**Searching over the strain along [001] under uniaxial stress for a wanted volume per atom in YAlGaN3 (Cm)**

The question is at what strain along [001] under uniaxial stress the volume per atom of YAlGaN3 (Cm) equals 13.18 Å³, give or take 0.01 Å³. Each run is a PBE calculation in Quantum ESPRESSO. The available settings are -1.5, -0.75, 0, +0.75 and +1.5 %, and no others.

We start at 0 % and get 13.10 Å³.

The value so far is too low. Since stretching a crystal usually gives it more volume, the next setting to try is +0.75 %. It gives 13.14 Å³.

Drawing a straight line through the last two results gives roughly +1.50 %. The nearest setting we can use is +1.5 %, and it gives 13.19 Å³.

That meets the target. At +1.5 %, the value is 13.19 Å³, and the search took three runs.